## Search among crystals of space group Pnma for a given density

Target: a density of 2.0 g/cm³, within 0.2 g/cm³. Candidates: 10 crystals of space group Pnma. Method: PBEsol+D3 in SIESTA 5.4.2, one candidate at a time. Candidates and their known mean atomic mass:

| candidate | mean atomic mass (u) |
|---|---|
| BaBr2 | 99.0 |
| BiSBr | 107.0 |
| BiIO | 117.3 |
| CaF2 | 26.0 |
| BiSI | 122.6 |
| Li2S | 15.3 |
| SbOF | 52.3 |
| NaMgF3 | 20.9 |
| BiSCl | 92.2 |
| BaI2 | 130.4 |

For crystals of space group Pnma, earlier results link the two properties. Those with a higher mean atomic mass mostly have a higher density. The next candidate is chosen on this basis.

1. Candidate 1 is BaI2, with a result of 5.4 g/cm³.
2. This is too high. So a crystal with a lower mean atomic mass is next: SbOF, with 52.3 u. It gives 5.6 g/cm³.
3. SbOF goes the wrong way. The mean atomic mass alone does not decide the result. We continue. With the value above the target, Li2S is chosen for its lower mean atomic mass of 15.3 u. Its result is 1.9 g/cm³.

This crystal meets the target of 2.0 g/cm³. The search ends here.